The aim was to find the thickness of a film with (001) faces at which the band gap of LiAlO2 (P4_12_12) reached 3.845 eV, within 0.010 eV. Calculations with PBEsol in VASP 6.6.1 were used. Runs were possible only at 4.7, 7.8, 11 and 14.1 Å.

The first run, at 7.8 Å, gave 3.755 eV. The value was below the target. With a single run the direction was unknown, so a second run followed at 4.7 Å, giving 3.505 eV. The value went the wrong way. The run at 11 Å, on the other side, gave 3.838 eV. This was close enough to 3.845 eV to end the search. In total it took three runs.